The task: find the biaxial strain in the (0001) plane at which BN (wurtzite) has a volume per atom of 5.875 Å³, give or take 0.010 Å³. Calculations with PBE, run in GPAW 26.7.0, will answer it. For this question, the allowed settings are -0.75, 0, +0.75 and +1.5 %. A run at any other setting is not possible.

As a first run, we take +1.5 %. This gives 6.129 Å³. So far the value is too high. Since stretching a crystal usually gives it more volume, the next setting should lie on the side this points to, so we try 0 %. It gives 5.959 Å³. Next, we draw a straight line through the last two points. It meets the target near -0.74 %, so we run at -0.75 %, the closest setting, and get 5.875 Å³. Since this lies within the tolerance, no further runs are needed.